# Locating a required Debye temperature among crystals of three elements

Among 12 crystals of three elements, one is sought whose Debye temperature lies within 20 K of 378 K. Each candidate is calculated in turn with PBEsol in the unnamed code.

The candidates and their mean nearest-neighbour distance, as obtained in earlier calculations, are set out below.

| candidate | mean nearest-neighbour distance (Å) |
|---|---|
| ZrVMo2 (P2/m) | 2.66 |
| MgCO3 (R-3c) | 1.45 |
| Hf2InN (P6_3/mmc) | 2.44 |
| NbSiC2 (P6_3mc) | 1.95 |
| CaMg3Se4 (Cm) | 2.59 |
| Ce2YO3 (P-3m1) | 2.39 |
| LaCdGe (P6_3mc) | 2.84 |
| GaCuTe2 (I-42d) | 2.57 |
| InNiSn (I4/mmm) | 2.69 |
| Ta2Si3Ge (Amm2) | 2.68 |
| TiTaN2 (P-6m2) | 2.15 |
| TaWGe (P3m1) | 2.65 |

Among crystals of three elements, earlier calculations indicate that a larger mean nearest-neighbour distance usually goes with a lower Debye temperature, and the search is guided accordingly. Candidate 1: Ce2YO3. Result: 463 K. Above target. Next: GaCuTe2, larger mean nearest-neighbour distance (2.57 Å). Result: 234 K. Linear estimate from the last two results: a mean nearest-neighbour distance of about 2.46 Å. The closest candidate left is Hf2InN, at 2.44 Å, which gives 365 K. This crystal meets the target of 378 K, which concludes the search after three runs.